### Which of the crystals that contain indium has the required band gap

The task is to find which of 14 crystals that contain indium has a band gap of 0.641 eV, within 0.050 eV. The band gap is computed with PW91 in GPAW, one candidate at a time.

Earlier calculations give the following values of formation energy for the candidates:

```
candidate   structure  formation energy (eV/atom)
Al3InAs4        P-43m                     -0.4486
AlInCu2O4       P-3m1                     -1.5216
Ba2InAgO4      P4/mmm                     -1.8450
InAgAuSb         P3m1                     -0.0995
Sr2InAgO4      P4/mmm                     -1.8148
Al2In2As3P       Amm2                     -0.3914
Ga5InSb3P3         Pm                     -0.2349
GaIn3SbAs3       Amm2                     -0.1923
InCd          WC type                      0.0405
In4As3P          Amm2                     -0.2523
In2CdO4        spinel                     -1.4744
InAlN2         P4/mmm                     -0.1865
Ga5InAs3P3         Pm                     -0.3503
GaInSb2          P3m1                     -0.1259
```

In earlier results for crystals that contain indium, candidates with a higher formation energy mostly showed a smaller band gap. That trend guides the selection here.

Run 1: In4As3P, giving 0.000 eV. Since the value is too low, the next choice is In2CdO4, whose formation energy of -1.4744 eV/atom is lower. It yields 0.952 eV. To bring the value down toward the target, we try a higher formation energy. Al3InAs4, at -0.4486 eV/atom, gives 1.148 eV. With Al3InAs4, the value moved further from the target, which the rule of thumb did not predict. Formation energy alone is not enough, so we keep searching. Since the value is too high, the next choice is Ga5InAs3P3, whose formation energy of -0.3503 eV/atom is higher. It yields 0.466 eV. Too low. We move to a crystal with a lower formation energy, namely Al2In2As3P (-0.3914 eV/atom), which gives 0.677 eV. This is close enough to the target, and the search among the candidates ends here after five runs.